This search determines which of 13 point defects in crystals that contain sulfur reaches a change in volume per atom of 0.88 % within 0.10 %. The change in volume per atom is obtained with PET-OMat-S+D3(BJ) in UPET, for one candidate per run.

The distance to the site's neighbours of each candidate, known from earlier calculations, is listed below.

| candidate | crystal structure | defect | mean distance to neighbours (Å) |
|---|---|---|---|
| MgCd2S3 | P3m1 | Cl-doped, cell of 24 atoms | 2.716 |
| CdS | rock salt | Ca-doped, cell of 32 atoms | 2.780 |
| Sn3Se4S2 | P3m1 | Hf-doped, cell of 36 atoms | 2.681 |
| Sb2SeSI2 | P2_1/m | 25% Pb | 3.070 |
| Al4Se3S | P3m1 | Ge-doped, cell of 32 atoms | 2.488 |
| ZrTiS4 | P-3m1 | 12.5% P | 2.508 |
| ZrSnSeS3 | P3m1 | In-doped, cell of 24 atoms | 2.624 |
| NiPS3 | C2/m | Bi-doped, cell of 30 atoms | 2.695 |
| Sb2TeSeS | P-1 | Br-doped, cell of 30 atoms | 3.032 |
| WMoSe2S2 | P3m1 | I-doped, cell of 36 atoms | 2.732 |
| Ga8Se7S | Cm | Ge-doped, cell of 32 atoms | 2.439 |
| Ga4TeSe2S | P3m1 | Zn-doped, cell of 32 atoms | 2.448 |
| GaInSeS | R3m | Zn-doped, cell of 28 atoms | 2.450 |

For point defects in crystals that contain sulfur, earlier results indicate that distance to the site's neighbours and change in volume per atom mostly rise together: a larger distance to the site's neighbours goes with a larger change in volume per atom. This relation is used to select candidates. Run 1, Zn-doped GaInSeS: -1.77 %. Since the value falls short of the target, the search moves to a larger distance to the site's neighbours. Br-doped Sb2TeSeS, at 3.032 Å, gives 1.56 %. Above target. Selecting a smaller distance to the site's neighbours: Ca-doped CdS, distance to the site's neighbours 2.780 Å, result 0.85 %. The result agrees with the target of 0.88 % within the tolerance. This crystal is therefore the one sought, found after three runs.